Which of the crystals that contain indium has the wanted estimated Vickers hardness

Goal: find among 10 crystals that contain indium one with an estimated Vickers hardness of 3.87 GPa within 0.10 GPa. Candidates are calculated one after another using PET-OMat-S+D3(BJ) in UPET.

The formation energy of each candidate is known from earlier calculations. The table below lists them.

\begin{tabular}{lr}
\hline
candidate & formation energy (eV/atom) \\
\hline
In3AsP2 (Pmm2) & -0.18 \\
Al2GaInSb2As2 (Pm) & -0.12 \\
In5As4P (Cm) & -0.17 \\
GaInBP3 (P3m1) & -0.02 \\
AlIn3SbAsP2 (Pm) & -0.15 \\
Ga4InAs2P3 (P1) & -0.31 \\
AlGa3InAsP4 (Cm) & -0.36 \\
Ga3InN4 (P-4m2) & -0.44 \\
Ga3InSbAs3 (Cm) & -0.19 \\
AlGaIn2Sb3As (Amm2) & -0.08 \\
\hline
\end{tabular}

Known trend for crystals that contain indium: as formation energy rises, estimated Vickers hardness mostly falls. The choice of candidates follows this.

1. The search starts with In3AsP2, which gives 4.30 GPa.
2. The value is too high, so the search moves to a higher formation energy. In5As4P has −0.17 eV/atom, and its result is 3.97 GPa.

This crystal fits. The search is complete after two runs.